**Screening shear moduli of crystals of space group Cm that contain nitrogen**

Which of 11 crystals of space group Cm that contain nitrogen has a shear modulus of 126 GPa, within 3 GPa? Candidates are calculated one at a time with PET-OMAD-S in UPET 0.3.1. The table below collects the formation energy of each candidate, known from previous calculations.

| candidate | formation energy (eV/atom) |
|---|---|
| YScIn4N6 | −0.5682 |
| Y3Sc2Al3N8 | −1.5519 |
| Sc4Al2InN7 | −1.4851 |
| YSc3GaInN6 | −1.2995 |
| Zr3Nb3CN5 | −1.4767 |
| Zr2HfN3 | −1.9310 |
| Zr2VWN4 | −1.1498 |
| YSc4InN6 | −1.6461 |
| Sc3AlGaIn3N8 | −0.8514 |
| GaInB6P4N4 | −0.1509 |
| ScAl2Ga3N6 | −1.0615 |

For crystals of space group Cm that contain nitrogen, past results show a higher formation energy usually together with a lower shear modulus. Candidates are picked accordingly.

YSc3GaInN6 is calculated first and gives 95 GPa. The result lies below the target, so the search moves to a lower formation energy. YSc4InN6, at −1.6461 eV/atom, gives 127 GPa. That matches the target within tolerance, and the search ends with this crystal.